At what biaxial strain in the (110) plane does GaAs (zinc blende) have a volume per atom of 23.1 Å³, within 0.1 Å³? This is determined by calculation, using r2SCAN in VASP. Calculations can only be run at the following settings: -1, 0, +1 and +2 %.

We began at 0 %, which gives 22.8 Å³. The value so far is too low. Since stretching a crystal usually gives it more volume, the next setting is +1 %, on the side this indicates. It gives 23.1 Å³. This is within tolerance of the target, so the search ends after two runs.